# Selecting from crystals that contain boron by Young's modulus

Among 10 crystals that contain boron, we look for one with a Young's modulus of 113.56 GPa, within 10.00 GPa. Each candidate is calculated in turn, using PET-OMat-S in UPET 0.3.1. Earlier calculations give the following values of volume per atom for the candidates.

```
candidate          volume per atom (Å³)
BAs (zinc blende)                 13.98
B4As2PN (P-42m)                   11.24
Mn5Fe5Si2B4 (Cm)                   9.88
FeCo2PtB4 (Pm)                     8.56
CrAlB3 (Cm)                        9.12
InB2Sb3 (Imm2)                    23.11
AlB3Bi2As2 (Cm)                   19.74
BaB6 (Pm-3m)                      11.16
VMnB8 (P2/m)                       7.49
Ga2BSbAs2 (Cm)                    21.85
```

The choice is guided by what earlier results show for crystals that contain boron, namely that a larger volume per atom mostly comes with a lower Young's modulus.

We start with VMnB8, whose Young's modulus comes out as 523.02 GPa.

Too high. The next candidate, InB2Sb3, has a larger volume per atom (23.11 Å³) and gives 95.52 GPa.

Fitting a straight line to the last two results gives a volume per atom of about 22.45 Å³ for the target. The best match left is Ga2BSbAs2, with 21.85 Å³, and it gives 101.65 GPa.

A straight line through the last two results puts the target at a volume per atom of about 19.40 Å³. Of the candidates left, AlB3Bi2As2 comes nearest (19.74 Å³), and it gives 113.79 GPa.

This result is within the tolerance of the target value, so the search stops, having needed four runs.